Which of 12 films that contain aluminium has an electron affinity of 1.855 eV, within 0.080 eV? The electron affinity is calculated with PBEsol+D3 in GPAW, one candidate at a time. Before these calculations, the structures were relaxed using PBE. The table lists the band gap of every candidate, as known from earlier calculations.

```
candidate             crystal structure                     film  band gap (eV)
AlGa3As2P2(010)                      Cm                    6.0 Å           0.39
AlGaInAs3(11-20)                   P3m1                    8.3 Å           1.15
Al2PN(11-20)                       P3m1                    5.2 Å           1.35
Al3Ga3Sb3As2P(10-10)               P31m                    6.3 Å           0.40
Al5Ga5As6P4(11-20)                    –   10 Å, P at the surface           0.79
GaAlAs2(11-20)                        –  10 Å, As at the surface           0.78
AlIn2AsP2(11-20)                   P3m1                    4.2 Å           1.90
GaAlN2(100)                      Pmn2_1                    9.5 Å           2.33
LiAlO2(001)                    P4_12_12                    4.7 Å           3.50
Al2O3(0001)                        R-3c                    8.7 Å           4.70
GaAlP2(100)                       P-4m2                   17.5 Å           1.06
Al5Ga5Sb4As6(11-20)                   –  10 Å, Sb at the surface           0.34
```

For films that contain aluminium, earlier results link a larger band gap mostly to a smaller electron affinity. The next candidate is picked accordingly. First: GaAlP2(100), giving 4.455 eV. To come down, the search turns to a larger band gap: Al2O3(0001) (band gap 4.70 eV) yields 1.850 eV. This matches 1.855 eV within the tolerance, so this crystal is the one looked for.